The band gap across crystals of space group R3m and the search for a match

Using r2SCAN+D3(BJ) in the unnamed code, we went through 13 crystals of space group R3m one candidate at a time, looking for one with a band gap of 4.36 eV, within 0.09 eV. Below, the candidates are listed together with their known mean atomic mass.

| candidate | mean atomic mass (u) |
|---|---|
| MoTeS | 85.20 |
| SeCO | 35.66 |
| SiC | 20.05 |
| HfNbCN | 74.35 |
| WO2 | 71.95 |
| ZnCdSeS | 72.21 |
| NbSeS | 67.98 |
| HfTiC | 79.46 |
| ZnHg4Te4Se | 145.71 |
| MoO2 | 42.65 |
| HgCdTe2 | 142.05 |
| GaBiTeSe2 | 112.85 |
| Cs4CdAsP | 107.14 |

We are guided by earlier results for crystals of space group R3m, in which a higher mean atomic mass mostly came with a smaller band gap.

First in line is MoTeS. Its band gap is 0.59 eV.

This is too low, so we turn to a crystal with a lower mean atomic mass: SeCO, whose mean atomic mass is 35.66 u. It gives 4.32 eV.

This meets the target of 4.36 eV within the tolerance, so the search ends with this crystal.